This search goes through 14 crystals that contain zinc looking for a minimum direct gap of 2.12 eV (tolerance 0.08 eV). Each candidate is calculated on its own, using LDA in SIESTA. Known mean atomic mass values for the candidates:

```
candidate     structure  mean atomic mass (u)
Zn3Pb3Te5Se        P3m1                 127.9
ZnPbS2             Pmmn                  84.2
Mg3ZnO4           Pm-3m                  25.3
Zn2Hg3Pb3Se8       Cmm2                 124.1
Zn3CdHgS5           R3m                  66.9
ZnSn3O4            Pmm2                  60.7
Zn5SeS4           I-4m2                  53.4
MgZn3S4            Pmm2                  43.6
ZnAl2S4          spinel                  35.4
Zn2Ga3InO8         R-3m                  41.6
HfZn4SiO8           I-4                  42.6
MgZnO2            I-42d                  30.4
ZnCdHgTe3          P3m1                 126.9
ZnSnO2             I4mm                  54.0
```

Earlier results for crystals that contain zinc show that those with a higher mean atomic mass mostly have a smaller minimum direct gap, which helps pick the next candidate.

Run 1 is MgZn3S4, and the minimum direct gap comes out as 2.50 eV.

Since the value exceeds the target, the next candidate is ZnSn3O4, whose mean atomic mass is higher at 60.7 u. Its result is 1.65 eV.

A straight line through the last two results puts the target at a mean atomic mass of about 51.2 u. Of those left, Zn5SeS4 (53.4 u) is closest, and it gives 2.04 eV.

This one fits 2.12 eV within the tolerance, so the search ends here after three runs.